## Selecting from crystals that contain germanium by minimum direct gap

We look among 12 crystals that contain germanium for one whose minimum direct gap equals 0.876 eV to within 0.100 eV. Each candidate in turn receives an LAK calculation in VASP 6.6.1. The table below lists the volume per atom for every candidate, taken from earlier calculations.

```
candidate                  volume per atom (Å³)
Si3Ge (Fmm2)                              22.27
ZrHf2GeO8 (P-42m)                         10.90
Si2Ge (Imm2)                              21.44
Si5GeSn2 (Cmm2)                           24.51
Si5Ge7 (P3m1)                             22.48
MgGeN2 (Pna2_1)                           12.02
GeSnO4 (F-43m)                            24.86
Si3Ge (P3m1)                              21.22
Mg2Ge (antifluorite)                      21.72
TiGeO3 (cubic perovskite)                 11.87
Si7Ge (Pm)                                20.78
Hf2SiGeO8 (I-4m2)                         11.28
```

The choice of the next candidate follows a trend seen in earlier results for crystals that contain germanium: a larger volume per atom mostly comes with a smaller minimum direct gap.

1. The search starts with Si3Ge (P3m1). Its minimum direct gap is 1.523 eV.
2. This result is too high, so we turn to a crystal with a larger volume per atom: Si5Ge7, whose volume per atom is 22.48 Å³. It gives 0.792 eV.

This is the crystal the search looks for, and the search ends after two runs.